This search looks among 10 crystals that contain indium for one with a band gap of 0.47 eV, within 0.06 eV. Candidates are calculated one by one with PBE in SIESTA 5.4.2. The structures used here were relaxed with PBEsol before these calculations were made.

The table below gives the mean atomic mass of each candidate, which is already known.

| candidate | mean atomic mass (u) |
|---|---|
| InAg (C2/m) | 111.34 |
| Al3Ga4InSb6As2 (Pm) | 84.69 |
| Y4Sc3InN8 (P2/m) | 44.84 |
| YAlInN3 (C2/m) | 45.45 |
| In2CdS4 (spinel) | 67.18 |
| Y3InN4 (Cmmm) | 54.70 |
| ZnIn4NiO8 (F-43m) | 50.81 |
| Sc4Al3InN8 (P2/m) | 30.48 |
| In2HgSe4 (Aem2) | 106.59 |
| Al4InN5 (R-3m) | 29.28 |

For crystals that contain indium, earlier results link the mean atomic mass and the band gap. A higher mean atomic mass mostly means a smaller band gap. The choice of candidates follows this rule.

We start with In2CdS4, which gives 1.39 eV. Too high. A crystal with a higher mean atomic mass is next. In2HgSe4 has 106.59 u and gives 0.45 eV. This matches the target of 0.47 eV. The search stops with this crystal.